Aim: among 9 crystals that contain phosphorus, find one with a band gap of 2.244 eV, within 0.030 eV. Candidates are calculated one by one with PBE0 in VASP 6.6.1. The structures were relaxed beforehand with HSE06, a different method.

Known mean atomic mass of the candidates:

| candidate | mean atomic mass (u) |
|---|---|
| Cd4SiGe3As4P4 (P1) | 69.9 |
| CdGeAsP (Cc) | 72.7 |
| CaMgPb2P4 (I-4) | 75.3 |
| Cd2SiGeAs2P2 (P1) | 67.2 |
| CdSiAsP (Cc) | 61.6 |
| MgPbP2 (I-42d) | 73.4 |
| Cd4Si3GeAs4P4 (P1) | 64.4 |
| ZnSnP2 (I-42d) | 61.5 |
| CaPbP2 (I-42d) | 77.3 |

Since a higher mean atomic mass has mostly meant a smaller band gap for crystals that contain phosphorus in earlier results, the next candidate is picked by its mean atomic mass.

1. The search starts with MgPbP2, which gives 1.732 eV.
2. To go up, the next choice is CdSiAsP, whose mean atomic mass of 61.6 u is lower. It gives 2.541 eV.
3. A straight line through the last two results puts the target at a mean atomic mass of about 65.9 u. Of those left, Cd2SiGeAs2P2 comes nearest (67.2 u) and gives 2.257 eV.

This crystal fits the target, so the search stops here.